For InSe (single layer), we search for the biaxial strain in its plane that yields an ionisation energy of 6.031 eV, allowing a deviation of 0.008 eV. Each trial is a calculation with PBE in ABINIT 10.8.3. The settings available for the runs are limited to -1.5, -0.75, 0, +0.75 and +1.5 %.

At +0.75 %, the initial run gives a value of 5.908 eV. Because the value falls short of the target and one point alone does not reveal the trend, we add a run at −0.75 %, which yields 5.986 eV.

Drawing a straight line through the two latest results, we expect the target near −1.62 %. We therefore run at −1.5 %, the closest setting available, and obtain 6.028 eV. Since this is within the tolerance, no further runs are needed, and the search ends after three runs.